This section seeks the thickness of a hydrogen-capped film with (110) faces that brings the minimum direct gap of SiGe (zinc blende) to 1.44 eV, within 0.06 eV. The calculations are done with optB88-vdW in CP2K. Structural relaxation had already been done with PBEsol, and the calculations use those structures. Within this work, runs are possible at 3.9, 7.8, 11.8 and 15.7 Å and at no other settings.

The first run, at 15.7 Å, gives 1.12 eV. Because the opening run already used the outermost setting and came out too low, the search could move in one direction only. The next run used 11.8 Å, with the result 1.23 eV.

Since the last step did not go far enough, 7.8 Å comes next, giving 1.48 eV. The search is complete after three runs, since 7.8 Å gives 1.48 eV, which meets the target.